**A crystal of specified maximum lasting d-shell moment from crystals of two elements**

PBEsol+DMFT calculations in w2dynamics, one candidate at a time, seek a maximum lasting d-shell moment of 3.1 μB (within 0.1 μB) among 11 crystals of two elements. The crystal structures were relaxed beforehand with r2SCAN. The calculations assume a paramagnet at 600 K. For each candidate, the maximum instantaneous d-shell moment from earlier calculations is as follows.

```
candidate   structure  max. instantaneous moment of a d shell (μB)
VO2              Pnma                                         1.59
Mn5Ge2           C2/c                                         3.53
V7Ir           I4/mmm                                         1.90
Pt3Rh      Cu3Au type                                         1.30
Al2Ru          P4/mmm                                         1.37
Ti3N           P6_322                                         1.60
VSi2             Cmcm                                         1.82
Mn3Ga      Cu3Au type                                         3.43
AgPd             R-3m                                         0.61
V2Se3            R-3c                                         2.18
FeCo        CsCl type                                         2.68
```

The choice is guided by earlier results for crystals of two elements: where the maximum instantaneous d-shell moment is larger, the maximum lasting d-shell moment is mostly larger as well.

First candidate: V7Ir, giving 0.3 μB. The result is too low, so Mn5Ge2 follows, with a larger maximum instantaneous d-shell moment of 3.53 μB. It yields 3.3 μB. By a straight line through the last two results, the target lies at a maximum instantaneous d-shell moment of about 3.42 μB. Mn3Ga (3.43 μB) is nearest and yields 3.2 μB. With the result inside the tolerance of the target, this crystal is the one sought. The search took three runs.